To find out at which biaxial strain in the (001) plane the mean nearest-neighbour distance of In4SeSO4 (Pmmm) equals 2.239 Å to within 0.002 Å, a series of PET-MAD-S 1.6 calculations was run in UPET. Only the settings -1, 0, +1 and +2 % were available for the runs.

Starting at +1 %, the calculation returns 2.268 Å.

Physics gives a clear hint here: stretching a crystal usually moves its atoms apart. With the value too high, the next setting to try was 0 %, and it produced 2.254 Å.

A linear estimate from the last two runs puts the target near -1.1 %, so I chose the nearest available setting, -1 %, where the result is 2.240 Å.

That is within the tolerance, so this run concluded the search.